Finding the pressure that gives Ga2PN (P-4m2) a specified mean nearest-neighbour distance

At which pressure does the mean nearest-neighbour distance of Ga2PN (P-4m2) come to 2.06 Å, within 0.01 Å? Calculations with MACE-MPA-0, carried out in MACE 0.3.16, are used to answer this. Runs are possible at 0, 2, 4 and 8 GPa, and at no intermediate or other setting.

The search begins at 0 GPa, where the result is 2.13 Å. With the value too high, the choice of the next setting follows from physics: pressure usually brings the atoms closer together. The run at 2 GPa gives 2.11 Å.

Taking the last two runs and assuming a straight line, the target is expected near 7.0 GPa. The nearest possible setting is 8 GPa, and it gives 2.06 Å. This lies within the tolerance of the target value, and no further runs are needed.